Biaxial strain in the (0001) plane as a route to a target volume per atom in B5PN4 (R3m)

The question here is the biaxial strain in the (0001) plane at which B5PN4 (R3m) attains a volume per atom of 6.653 Å³, within 0.020 Å³, and it is answered by calculations with PBE in VASP. Runs could be performed at -4.5, -3, -1.5 and 0 % and at no other settings.

Starting at 0 %, the value obtained is 6.977 Å³. The value so far was too high. Since stretching a crystal usually gives it more volume, the next run moved to -1.5 %, which gave 6.847 Å³.

The direction was right, the distance not. At -3 %, further along, the value is 6.665 Å³. The result falls within the tolerance, which concluded the search.

In the table that follows, the runs discussed above are given in chronological order.

```
strain (%)  volume per atom (Å³)
0                          6.977
-1.5                       6.847
-3                         6.665
```